At which strain along [001] under uniaxial stress does the density of SiGeSn2O8 (Cmmm) come to 6.247 g/cm³, within 0.005 g/cm³? I answered this with calculations using PBEsol in VASP 6.6.1. Only -2.4, -1.2, 0, +1.2 and +2.4 % can be used as settings.

Starting at 0 %, I obtain 6.226 g/cm³.

I found the value to be too low. As stretching a crystal usually lowers its density, the next setting to try was -2.4 %, and it gave 6.276 g/cm³.

A straight line through the last two runs reaches the target at about -1.0 %. The nearest available setting is -1.2 %, which gives 6.250 g/cm³.

This falls within the tolerance, which ends the search after three runs.